# Which pressure puts the volume per atom of Zr5TaC4 (P3m1) where I want it

Goal: a volume per atom of 15.11 Å³ for Zr5TaC4 (P3m1), within 0.02 Å³, by tuning the pressure. Calculations: PW91 in SIESTA. My runs have to be done at one of 0, 1.5, 3 and 4.5 GPa.

Run 1 at 0 GPa: 15.44 Å³. The current value is too high, and pressure lowers the volume per atom. That points me to 3 GPa, which came out at 15.11 Å³. That matches 15.11 Å³ within tolerance. Done.